# Strain along [010] under uniaxial stress and the volume per atom of Zr2ZnNi2Ge (Amm2)

This part of the data set records a search for the strain along [010] under uniaxial stress that brings the volume per atom of Zr2ZnNi2Ge (Amm2) to 15.365 Å³, to within 0.010 Å³, using calculations with PBE in VASP. Calculations in this data set can be run only at -2, -1, 0, +1 and +2 %, and no intermediate settings are available.

The first run, at 0 %, gives 15.438 Å³. The result up to here was too high. Given that stretching a crystal usually gives it more volume, the appropriate next setting was -1 %, and it gave 15.367 Å³. That result lies close enough to the target of 15.365 Å³, and no further runs were needed.